### Biaxial strain in the (11-20) plane and the band gap of Y2O3 (R-3c)

Target: a band gap of 4.328 eV (within 0.009 eV) for Y2O3 (R-3c). The biaxial strain in the (11-20) plane is varied and each setting is calculated with WC in SIESTA 5.4.2. Calculations are available only at -2.4, -1.6, -0.8 and 0 %.

Starting at -0.8 %, the run gives 4.348 eV.
The value lies above the target, and a probe at 0 % follows to find the direction. It returns 4.385 eV.
A straight line through the last two runs reaches the target at about -1.23 %. The nearest available setting, -1.6 %, gives 4.304 eV.
Neither -1.6 % nor -0.8 %, two neighbouring settings, gives a result within the tolerance, although the target of 4.328 eV lies between them. Setting -0.8 % is closer, with 4.348 eV. The target would be reached at about -1.16 % on a straight line between the two.